At which biaxial strain in the (0001) plane does the density of Mg3Hg2SeS4 (R3m) come to 4.50 g/cm³, within 0.01 g/cm³? Calculations with PW91 in SIESTA answer this. Only the settings -2, -1, 0, +1 and +2 % are available for this search.

The first run, at 0 %, gives 4.46 g/cm³. So far the result is too low, and stretching a crystal usually lowers its density. The next run therefore uses -1 % and yields 4.50 g/cm³. With this result inside the tolerance, the search concludes after two runs.